# Adjustment of shear strain between [1-100] and [0001] to obtain a given mean nearest-neighbour distance in Ru (hcp)

At which shear strain between [1-100] and [0001] does the mean nearest-neighbour distance of Ru (hcp) come to 2.598 Å, within a tolerance of 0.002 Å? This is established through calculations with PBEsol using SIESTA 5.4.2. Results can be obtained at 0, +1.12, +2.25 and +3.38 %, and at no other settings.

A first calculation is carried out at 0 % and returns 2.637 Å. At the limit of the range the value obtained was higher than required. The search therefore moves inward to +2.25 %, for which the calculation gives 2.610 Å. A linear estimate based on the last two results places the target near +3.2 %. The run is therefore made at +3.38 %, the closest available setting, and yields 2.597 Å. This agrees with the target within the tolerance, so no further calculation is required.